The aim of this search is to identify, among 9 crystals of three elements, one whose maximum zone-centre phonon frequency without LO shift equals 172 cm⁻¹ to within 10 cm⁻¹. Each candidate was calculated individually with GPAW at the PBEsol level.

The bulk modulus of each candidate, as known from earlier calculations, is listed in the table below.

```
candidate	structure	bulk modulus (GPa)
Cs2TeI6	Fm-3m	12
ZrIrSi3	I4mm	161
Al2SbAs	P3m1	61
Ga2SbAs	P3m1	60
GaInAs2	P3m1	62
PdPtSe2	P-3m1	137
AlGaS3	C2/m	77
Pb6SeS5	C2/m	59
ZrCoAs	half-Heusler	168
```

For crystals of three elements, earlier calculations indicate that the maximum zone-centre phonon frequency without LO shift is mostly higher where the bulk modulus is higher. This relation informed the order in which candidates were examined.

The first calculation, for ZrCoAs, yields a maximum zone-centre phonon frequency without LO shift of 260 cm⁻¹.

As the result exceeds the target, we turned to PdPtSe2, whose bulk modulus is lower (137 GPa). The calculated value is 179 cm⁻¹.

With a value of 179 cm⁻¹, PdPtSe2 meets the target of 172 cm⁻¹ after two runs.